The transverse speed of sound is calculated with PBEsol in VASP for one candidate at a time, until one of 15 crystals of space group Amm2 gives 4.364 km/s within 0.090 km/s.

Each candidate is listed below together with its known mean atomic mass.

```
candidate,mean atomic mass (u)
CaZr2PbO6,52.57
Mg4GaInAg2S8,47.12
HgPb3Te3Se,160.50
Sr2HfTiO6,49.76
BaGeO3,51.59
Mg4H7F,10.27
TiPN3,24.17
Ga4As3P,66.83
NaNbO3,32.78
SrCa3Zn2N4,39.46
Ga4AsP3,55.84
TaNb2CN2,67.80
RbNbO3,45.27
Mg2ZnCdSeS3,50.19
TiSi3C4,22.52
```

Among crystals of space group Amm2, a higher mean atomic mass has mostly been found together with a lower transverse speed of sound in earlier calculations, and the search is guided accordingly.

The search starts with Ga4As3P, for which 3.004 km/s is obtained.

This is too low, so a crystal with a lower mean atomic mass is taken next: TiPN3, with 24.17 u. It gives 4.371 km/s.

With two runs made in total, this crystal is identified as the one sought.